Using the unnamed code with PBEsol, the defect formation energy is calculated for one of 9 indium vacancies in crystals that contain selenium after another, until one comes within 0.05 eV of 3.32 eV.

Earlier calculations already give the outward shift of the neighbours for every candidate, as listed here.

```
candidate   crystal structure                                                                             defect  mean outward shift of neighbours (Å)
InBiSe3                     –                                                In vacancy, sheet, cell of 34 atoms                                -0.107
InCuSe2                 I-42d                                                       In vacancy, cell of 31 atoms                                -0.199
InSbSe3                     –                                                In vacancy, sheet, cell of 34 atoms                                -0.189
InAgSe2                 I-42d                                                       In vacancy, cell of 31 atoms                                -0.222
ZnIn2Se4                  I-4  In vacancy (site 2 of 2), −1% biaxial strain in the (001) plane, cell of 34 atoms                                -0.685
In5CuSe8                F-43m                                         In vacancy (4-fold site), cell of 27 atoms                                -0.147
In5AgSe4S4              P-42m                                         In vacancy (next to 4 S), cell of 27 atoms                                 0.067
GaInTeSe                    –                                                In vacancy, sheet, cell of 35 atoms                                -0.832
GaIn5Se6                    –                                  In vacancy (site 4 of 5), sheet, cell of 35 atoms                                -0.672
```

In earlier results for indium vacancies in crystals that contain selenium, the ones with a larger outward shift of the neighbours mostly had a higher defect formation energy as well. This serves as a guide for the search. Starting with the In vacancy in GaIn5Se6, the calculation gives 2.34 eV. To bring the value up, a crystal with a larger outward shift of the neighbours is needed. The In vacancy in InAgSe2, with an outward shift of the neighbours of -0.222 Å, gives 3.29 eV. This is the crystal that was being looked for, so the search ends here.